## A worked example: setting the density of HfTi2VO8 (Cm) through the biaxial strain in the (001) plane

We wish to determine the biaxial strain in the (001) plane that brings the density of HfTi2VO8 (Cm) to 4.923 g/cm³, to within 0.020 g/cm³. The calculations are made in SevenNet with SevenNet-0+D3(BJ). Only the settings -3, -1.5, 0, +1.5 and +3 % are available for the calculations.

The first run, at 0 %, gives 4.967 g/cm³. Our result is too high, and we use what is known to decide the next step. As stretching a crystal usually lowers its density, the appropriate setting is +3 %. With it we obtain 4.778 g/cm³.

Since the results at 0 % and +3 % enclose the target, the next run is at +1.5 %, between the two. The result is 4.875 g/cm³. At this stage we have tried the neighbouring settings 0 % and +1.5 %. The target of 4.923 g/cm³ lies between their results, but neither falls within the tolerance, so the search stops here. The nearest result belongs to 0 % and equals 4.967 g/cm³. A linear estimate places the target at roughly +0.7 %.